**Screening crystals that contain molybdenum for a required mean nearest-neighbour distance**

The task is to find which of 13 crystals that contain molybdenum has a mean nearest-neighbour distance of 2.68 Å, within 0.03 Å. The mean nearest-neighbour distance is computed with PBEsol in VASP, one candidate at a time. The mean atomic mass is already known for every candidate and is listed below.

| candidate | structure | mean atomic mass (u) |
|---|---|---|
| VMoTe4 | P2/m | 109.55 |
| CuMoN2 | P6_3/mmc | 46.88 |
| TiNbMoN3 | P3m1 | 46.46 |
| MoS | NiAs type | 64.00 |
| TiMoH | Amm2 | 48.27 |
| WMoSe6 | P2_1 | 94.20 |
| TiMoCN | Pm | 42.46 |
| WMo | Pmmm | 139.90 |
| AlMoSi | P3_212 | 50.34 |
| Ta3Mo5 | Pmmm | 127.82 |
| CuMo3 | Cu3Au type | 87.85 |
| VMo4Si10 | I4/mmm | 47.71 |
| NiMoGe4 | R-3m | 74.19 |

Among crystals that contain molybdenum, a higher mean atomic mass has mostly gone with a larger mean nearest-neighbour distance in earlier results, and this guides which candidate to try next.

The first candidate is TiMoH, and its mean nearest-neighbour distance comes out at 1.91 Å.

To bring the value up toward the target, we try a higher mean atomic mass. WMo, at 139.90 u, gives 2.72 Å.

The last two results, joined by a straight line, indicate a mean atomic mass of about 135.38 u. The next candidate is therefore Ta3Mo5, whose mean atomic mass of 127.82 u is closest, and the calculation gives 2.73 Å.

The result for Ta3Mo5 moved away from the target, against the rule of thumb, so mean atomic mass is not all that counts. The search continues. Since the value is too high, the next choice is WMoSe6, whose mean atomic mass of 94.20 u is lower. It yields 2.39 Å.

The result falls short, so we pick VMoTe4, with a higher mean atomic mass of 109.55 u. Its result is 2.68 Å.

This crystal meets the target of 2.68 Å within the tolerance, so it is the one we were looking for, found after five runs.